## Adjusting the biaxial strain in the (0001) plane until TiVN2 (R-3m) has the required volume per atom

The question is which biaxial strain in the (0001) plane gives TiVN2 (R-3m) a volume per atom of 9.00 Å³, to within 0.01 Å³. I answered it with r2SCAN calculations in VASP 6.6.1. Runs are only available at -2.25, -1.5, -0.75 and 0 %.

I started at 0 % and got 9.08 Å³. Stretching a crystal usually gives it more volume. With the current value too high, that points to -1.5 %, and the run there gives 8.92 Å³. Drawing a straight line through the last two results gives about -0.75 %. At -0.75 %, the closest setting, the result is 9.00 Å³. That meets the target: -0.75 % gives 9.00 Å³, against 9.00 Å³, after three runs.